# Search among crystals with the cubic perovskite structure that contain oxygen for a given lattice parameter a

The 8 candidates are crystals with the cubic perovskite structure that contain oxygen, and the aim is a lattice parameter a of 3.8546 Å within 0.0100 Å. Calculations use vdW-DF-cx in VASP, one candidate per run. The mean atomic mass of each candidate is already known and is listed below.

```
candidate  mean atomic mass (u)
BaNbO3                       56
CaTiO3                       27
SrTiO3                       37
GeSnO3                       48
ZrGeO3                       42
LaNbO3                       56
TiGeO3                       34
HfGeO3                       60
```

Previous results for crystals with the cubic perovskite structure that contain oxygen indicate that a higher mean atomic mass mostly comes with a larger lattice parameter a. Candidates were chosen with this in mind.

1. The first candidate is BaNbO3, with a lattice parameter a of 4.1071 Å.
2. Too high. Next comes CaTiO3, whose mean atomic mass is lower (27 u). Result: 3.8535 Å.

This crystal matches the target, so the search is stopped. Total: two runs.